For Ti3Co3Si2Ge (P-6), find the share of Co replaced by Ni that gives a bulk modulus of 177.7 GPa, to within 1.0 GPa. You compute each setting with MACE-MPA-0 in MACE 0.3.16. Only the settings 0, 33.3, 66.7 and 100 % are available for runs.

The search begins at 66.7 %, which gives 175.0 GPa.

This lies too low. To learn which way the value moves, a second run at 33.3 % follows, giving 181.3 GPa. No setting reaches the target of 177.7 GPa. The neighbouring settings 33.3 % and 66.7 % give results on either side of it, but neither lies within the tolerance. The closer one is 66.7 %, with 175.0 GPa. A straight line between the two results crosses the target at about 52 %.